**Finding the biaxial strain in the (0001) plane that gives MoSeS (R3m) a target phonon-limited hole mobility at 300 K**

The goal is a phonon-limited hole mobility at 300 K of 165 cm²/(V s), within 4 cm²/(V s), for MoSeS (R3m), and the setting we vary is the biaxial strain in the (0001) plane. All runs use r2SCAN+D3(BJ) in VASP 6.6.1. The mobility also draws on other calculations: HSE06 bands from VASP, and GGA electron–phonon couplings from Quantum ESPRESSO. Only the settings -1.5, -0.75, 0, +0.75 and +1.5 % are available for runs, so the search is limited to these.

A first run at +1.5 % comes out at 244 cm²/(V s). Since the extreme setting we began with gave a value that was too high, the search could only proceed in one direction. Running +0.75 % next gave 225 cm²/(V s).

Fitting a straight line through the two most recent results gives about -1.62 %, and the nearest setting, -1.5 %, yields 164 cm²/(V s). The result is within the tolerance, which completes the search after three runs.

Below, each run mentioned in the text appears once, in the same order as it was made.

```
strain (%)  hole mobility at 300 K (cm²/(V s))
1.5                                        244
0.75                                       225
-1.5                                       164
```